We want the share of As replaced by P at which GaAlAs2 (Pmn2_1) has a volume per atom of 21.82 Å³, to within 0.10 Å³, and we find it with MACE-MPA-0+D3(BJ) calculations in MACE. Results can be obtained for 0, 25, 50, 75 and 100 % and nothing in between.

A first calculation at 100 % yields 20.22 Å³. The opening run sat at one end of the range of settings, and its value was too low. With only one direction left to explore, we move to 75 %, which produces 20.83 Å³. A linear estimate from the last two runs points to about 34 %. The nearest setting we can use is 25 %, and it gives 22.10 Å³. The target lies between the results at 25 % and 75 %, so the next run is at 50 %, in between. It gives 21.46 Å³. Neither 25 % nor 50 % works. These neighbouring settings give results on either side of the target of 21.82 Å³, but both fall outside the tolerance. The best we can do is 25 %, which gives 22.10 Å³, while a straight line between the two results crosses the target at about 36 %.